The question is which share of Pb replaced by Ba gives PbF2 (fluorite) a density of 6.3 g/cm³, to within 0.2 g/cm³. I answered it with PBEsol calculations in Quantum ESPRESSO 7.5. Runs are only available at 0, 25, 50, 75 and 100 %.

Starting at 100 %: 5.0 g/cm³.
75 % comes next, because the first run sat at the limit of the settings and fell short, leaving only one side. It gives 5.7 g/cm³.
The last two runs, joined by a straight line, put the target near 54 %. The closest available, 50 %, gives 6.4 g/cm³.
Close enough to 6.3 g/cm³, so that ends the search after three runs.

The table lists every run from above in the order it was made.

```
share replaced (%)  density (g/cm³)
100                             5.0
75                              5.7
50                              6.4
```